**Selecting from crystals that contain arsenic by maximum atomic spin moment**

Which of 9 crystals that contain arsenic has a maximum atomic spin moment of 0.9 μB, to within 0.1 μB? We calculate the maximum atomic spin moment with PBEsol in Quantum ESPRESSO, one candidate at a time. The atomic positions and cell shapes come from an earlier relaxation with PBE.

We start from values of density of states near the Fermi level that were already calculated for every candidate:

```
candidate	DOS within 0.2 eV of the Fermi level (states/eV per atom)
Cr2AsP (P-6m2)	0.674
La2AlCo2As (P4mm)	0.671
MnCoSb2As2 (Pm)	0.459
MnAs (NiAs type)	0.676
Y2AlCo2As (P4mm)	0.893
SrCr2As2 (I4/mmm)	0.693
KFe2As2 (I4/mmm)	0.864
Mn2SbAsO6 (R3m)	0.149
Mn3AsC (Pm-3m)	0.908
```

A useful guide comes from earlier results for crystals that contain arsenic. Those with a higher density of states near the Fermi level mostly have a smaller maximum atomic spin moment, so we pick candidates with this in mind. Starting with MnAs, we obtain 2.9 μB. The result is above the target. We therefore try Mn3AsC, with a higher density of states near the Fermi level of 0.908 states/eV per atom, and obtain 0.9 μB. This is the crystal we were looking for, and the search ends here after two runs.